### Picking out one of the crystals that contain palladium by its volume per atom

Which of 10 crystals that contain palladium has a volume per atom of 16.30 Å³, within 0.30 Å³? We calculate the volume per atom with WC in Quantum ESPRESSO, one candidate at a time.

The mean atomic mass is known for all candidates. The table collects it.

| candidate | mean atomic mass (u) |
|---|---|
| CuAgPdSb (F-43m) | 100 |
| AlPd3 (Cu3Au type) | 87 |
| AuPd3 (Cu3Au type) | 129 |
| LaPd5 (P6/mmm) | 112 |
| InPd (CsCl type) | 111 |
| PdCu3N (Pm-3m) | 62 |
| CuAgPdBi (F-43m) | 122 |
| MnPdSb (half-Heusler) | 94 |
| CuPdO2 (R-3m) | 50 |
| AgPd2Sn (P4/mmm) | 110 |

For crystals that contain palladium, earlier results link a higher mean atomic mass to a larger volume per atom in most cases. We let this steer the search.

We begin the search with PdCu3N and obtain 11.21 Å³. Too low. A higher mean atomic mass should help, so we try AgPd2Sn (110 u) and get 16.53 Å³. With this crystal the search is complete after two runs, since it is the one we are looking for.